# Matching a wanted lattice parameter c for ZnO (wurtzite) by adjusting the share of O replaced by N

Find the share of O replaced by N for which the lattice parameter c of ZnO (wurtzite) is 5.2391 Å, to within 0.0020 Å. The lattice parameter c comes from PBEsol calculations in Quantum ESPRESSO 7.5. The available settings are 0, 5.56, 12.5 and 25 %. There are no runs at any other setting.

First run, at 0 %: 5.2156 Å. We started at one end of the settings and landed too low. So the search continues on the only side left, with 5.56 %, giving 5.2349 Å. Closer, but not there yet. Further in the same direction, at 25 %, we get 5.3006 Å. The target lies between the results at 5.56 % and 25 %, so next is 12.5 %, between the two. It gives 5.2452 Å. Between 5.56 % and 12.5 % there is no further setting, and the target of 5.2391 Å lies between their results. Neither is close enough. The nearest is 5.56 % with 5.2349 Å, and a straight line through the two results crosses 5.2391 Å at about 8.4 %.